Among 12 crystals of space group Fmmm, a crystal with a volume per atom of 13.198 Å³ (tolerance 0.300 Å³) is sought. Candidates are calculated one after the other with r2SCAN using the unnamed plane-wave code. Known values of the mean atomic mass are given for all candidates in the following table.

| candidate | mean atomic mass (u) |
|---|---|
| In3Ru2Pb | 126 |
| InRu2Pb3 | 156 |
| Ti3TaMn4 | 68 |
| HfMoSi | 101 |
| TiMoSi | 57 |
| Al2Ni3Pt3 | 102 |
| Nb2W3 | 147 |
| TiTa2Al9 | 54 |
| TaMo2 | 124 |
| AlCu5Hg2 | 93 |
| MnFe4Co6Ni4Pd | 61 |
| In2Cd3Ag3 | 111 |

For crystals of space group Fmmm, a larger volume per atom has mostly been found together with a higher mean atomic mass in earlier results, and candidates are chosen on this basis.

The first crystal calculated is TaMo2, with a volume per atom of 16.338 Å³. Since the result is too high, a lower mean atomic mass is required. The candidate AlCu5Hg2 (93 u) gives 14.130 Å³. By a straight line through the last two points, the target lies near a mean atomic mass of 80 u. Ti3TaMn4, with 68 u, comes closest and gives 13.288 Å³. The crystal looked for is thus identified, its result matching the target of 13.198 Å³.